The search described here concerns the pressure at which the minimum direct gap of NaBr (rock salt) attains 8.109 eV, allowing a deviation of 0.020 eV. It relies on calculations with GLLB-SC, run in GPAW 26.7.0. The atomic positions and cell shapes were taken from earlier relaxations carried out with r2SCAN. Calculations can be performed only at the following settings: 0, 1.5, 3 and 4.5 GPa.

At 0 GPa, the first run produces a value of 7.891 eV. The search began at the edge of the range of settings, where the computed value proved too low. All remaining candidates lie on a single side, and among them 3 GPa is examined next, with a result of 8.108 eV. The target is thereby reached within the tolerance, and the search closes after two runs.